Looking for a target effective electron mass among crystals that contain cadmium

Which of these 10 crystals that contain cadmium has an effective electron mass of 0.282 mₑ, within 0.010 mₑ? We'll check them one by one, using PBEsol in SIESTA. Before these runs, the structures had already been relaxed, using r2SCAN.

Each candidate has a known band gap from earlier calculations. They are listed below.

| candidate | structure | band gap (eV) |
|---|---|---|
| CdSn2O3 | C2/m | 1.05 |
| Zn3Cd3Te4Se2 | Pm | 0.42 |
| MgCd5S6 | P31m | 1.54 |
| K4CdAs2 | R-3m | 0.65 |
| ZnCd2S3 | Imm2 | 1.36 |
| Cd2Ag4GeSnS8 | Pm | 0.54 |
| Mg4CdO5 | I-4m2 | 1.81 |
| Mg3Zn4Cd2Se9 | Cm | 1.40 |
| ZnCd4Se2S3 | R3m | 0.63 |
| Zn4CdO5 | I-4m2 | 0.41 |

In crystals that contain cadmium, earlier results link the two. A larger band gap mostly means a larger effective electron mass. We let that steer the choice.

Start with CdSn2O3. It comes out at 0.429 mₑ.

Too high. So next we want a smaller band gap. That's Zn4CdO5, at 0.41 eV. It gives 0.093 mₑ.

Linear estimate: a band gap of about 0.77 eV. Closest remaining: K4CdAs2, at 0.65 eV. Value: 0.226 mₑ.

So the search ends without a match. From what we have seen, and from the rule we used, the right crystal would have its band gap between 0.65 eV and 1.05 eV. No remaining candidate has that. The closest was K4CdAs2, with 0.226 mₑ.